This section determines the strain along [0001] under uniaxial stress at which ZnO (wurtzite) attains a minimum direct gap of 0.693 eV, within 0.005 eV, using PBE calculations carried out in VASP. Calculations are available at -2, -1, 0, +1 and +2 % and at no other settings.

The first run, at 0 %, gives 0.717 eV. Too high as it stands, the result leaves open which direction to take, so a second calculation follows at +2 %. It yields 0.667 eV. According to a straight line through the two most recent results, the target lies at about +1.0 %. Since the nearest setting available is +1 %, the next run is made there and gives 0.694 eV. With this result inside the tolerance, the search stops here, having taken three runs.

Gathered here, in the order of their execution, are all the runs described in this section.

| strain (%) | minimum direct gap (eV) |
|---|---|
| 0 | 0.717 |
| 2 | 0.667 |
| 1 | 0.694 |